Which pressure brings the density of Ru (hcp) to 12.723 g/cm³ within 0.020 g/cm³? PBEsol runs in GPAW decide it. Choice of setting is restricted to 0, 2.5, 5, 7.5 and 10 GPa.

Start at 0 GPa, giving 12.624 g/cm³. Value too low. Because pressure raises the density, the search moves to 5 GPa. Result: 12.802 g/cm³.

A straight line through the last two runs reaches the target near 2.8 GPa. The nearest available setting is 2.5 GPa, which gives 12.714 g/cm³. This is within tolerance, and the search ends after three runs.

The table lists each run in sequence.

| pressure (GPa) | density (g/cm³) |
|---|---|
| 0 | 12.624 |
| 5 | 12.802 |
| 2.5 | 12.714 |